Screening crystals of space group P3m1 for a target shear modulus

To find a shear modulus of 14 GPa within 3 GPa among 14 crystals of space group P3m1, candidates are calculated one at a time with SevenNet-l3i5 in SevenNet.

Earlier calculations give the following values of mean nearest-neighbour distance for the candidates.

```
candidate,mean nearest-neighbour distance (Å)
Sr4Li4AlSn3,3.1074
ZnCd5Se3S3,2.5675
Mg4TiSiO8,1.8347
GaIn2Te2Se,2.9918
ZnSiN2,1.7913
Al4SbAs2P,2.4750
Si5Ge6Sn,2.4459
MgSnP2,2.5189
Fe3Co10Pd,2.4228
Hf2TiCN2,2.2187
LaGd2YO6,2.3452
Ti2TaMoCN3,2.1784
K2Ge2CS,2.5358
GaCuSO,2.1230
```

Among crystals of space group P3m1, a larger mean nearest-neighbour distance has mostly gone with a lower shear modulus in earlier results. The choice is guided by this. For the first candidate, ZnSiN2, the shear modulus is 80 GPa. Too high. The next candidate has a larger mean nearest-neighbour distance: Si5Ge6Sn, at 2.4459 Å, gives 30 GPa. A straight line through the last two points gives a mean nearest-neighbour distance of about 2.6554 Å. We take ZnCd5Se3S3, whose mean nearest-neighbour distance of 2.5675 Å is nearest among those left, and obtain 15 GPa. It is thus the crystal sought, identified after three runs.